This search looks among 13 crystals that contain nickel for one whose transverse speed of sound is 2.961 km/s within 0.060 km/s, calculating candidates one by one with PET-OMat-S in UPET.

The volume per atom of each candidate is known from earlier calculations and is listed in the following table.

| candidate | structure | volume per atom (Å³) |
|---|---|---|
| CoNi3 | I4/mmm | 10.77 |
| Ta2NiO6 | P-1 | 12.92 |
| Ni3CuAg2 | P3m1 | 13.36 |
| LuZnInNi | F-43m | 17.62 |
| NbAl3Ni2 | P4/mmm | 13.59 |
| Ni2Pt2W | C2/m | 13.72 |
| MnFeCo3Ni3 | P4mm | 11.11 |
| TiNiGePb | Pmn2_1 | 18.68 |
| Ni5Pd2 | C2/m | 12.18 |
| Co2Ni9Pt | P-3m1 | 11.27 |
| CoNi2Sn6 | I4/mmm | 20.33 |
| Fe3Ni2 | Fmmm | 11.31 |
| ZrNi2PdSi4 | Pm | 14.38 |

Among crystals that contain nickel, a larger volume per atom has mostly gone with a lower transverse speed of sound in earlier results, which helped direct the search.

The search starts with Ni3CuAg2, for which the transverse speed of sound is 2.205 km/s. With the result too low, the search moves to CoNi3, whose volume per atom of 10.77 Å³ is smaller, and obtains 3.271 km/s. A straight line through the last two results puts the target at a volume per atom of about 11.52 Å³. Of the remaining candidates, Fe3Ni2 comes closest (11.31 Å³), and it gives 2.686 km/s. To raise the result, we choose a crystal with a smaller volume per atom, MnFeCo3Ni3 at 11.11 Å³, which gives 3.030 km/s. The result is above the target, so Co2Ni9Pt, with a larger volume per atom of 11.27 Å³, is calculated next and gives 2.989 km/s. This is the crystal that was sought, and the search ends here.